Searching crystals that contain sulfur for a target maximum zone-centre phonon frequency without LO shift

Using PBE in CP2K, we calculate the maximum zone-centre phonon frequency without LO shift of 14 crystals that contain sulfur one after another until one reaches 568.0 cm⁻¹ within 20.0 cm⁻¹.

We list the known mean atomic mass of all candidates below.

```
candidate         mean atomic mass (u)
CaSO4 (F-43m)                     22.7
Hg2SeS (P3m1)                    128.1
Cd4TeSeS2 (P3m1)                  90.0
CdGeCS (Pmm2)                     57.3
Cd2HgSeS2 (P3m1)                  94.8
MnCdS2 (P3m1)                     57.9
Ca2SeS (P-6m2)                    47.8
KNbS3 (R3m)                       45.6
CdHgTeS (P3m1)                   118.2
ZrS2 (fluorite)                   51.8
LiAlS2 (P3m1)                     24.5
LiGaS2 (R-3m)                     35.2
Zr2HfNbS8 (Pmm2)                  59.2
CuAgGeS3 (Cm)                     56.7
```

We rely on earlier results for crystals that contain sulfur, in which a higher mean atomic mass mostly accompanies a lower maximum zone-centre phonon frequency without LO shift, to select among the candidates.

The first candidate, CuAgGeS3, gives 366.6 cm⁻¹. This is too low, so we turn to a crystal with a lower mean atomic mass: LiAlS2, with 24.5 u, gives 557.6 cm⁻¹. This crystal is the one sought, and the search ends.